Using vdW-DF-cx in SIESTA, we went through 8 sheets that contain selenium one candidate at a time, looking for one with a density of states near the Fermi level of 0.362 states/eV per atom, within 0.010 states/eV per atom. The mean nearest-neighbour distance of each candidate is known from earlier calculations and is listed below.

```
candidate	form	mean nearest-neighbour distance (Å)
Pt3Te2Se4	2 layers	2.6004
VPt2Se6	single layer	2.5390
HfTaSe4	2 layers	2.6273
ZrTeSe	single layer	2.7594
ScGeSbSe4	2 layers	2.7146
NbMoSe4	2 layers	2.5702
HfMoSe4	single layer	2.6004
VMoSe4	single layer	2.5174
```

We are guided by earlier results for sheets that contain selenium, in which a larger mean nearest-neighbour distance mostly came with a lower density of states near the Fermi level.

The search starts with VPt2Se6, which gives 0.595 states/eV per atom. To bring the result down, we pick a crystal with a larger mean nearest-neighbour distance, namely ScGeSbSe4 (2.7146 Å), and obtain 0.363 states/eV per atom. This meets the target of 0.362 states/eV per atom within the tolerance, so the search ends with this crystal.